I want the biaxial strain in the (0001) plane at which the band gap of BN (P6_3/mmc) reaches 3.42 eV, within 0.01 eV. I calculate it with LDA (VWN) in FLEUR. The structures were relaxed beforehand with rev-vdW-DF2. Only -1.5, -0.75, 0, +0.75 and +1.5 % can be computed, so I stay with those.

At 0 % the result is 3.36 eV. That is below the target. I cannot yet tell the direction, so I run -0.75 % as well. Result: 3.42 eV. That is within the tolerance, so I stop here.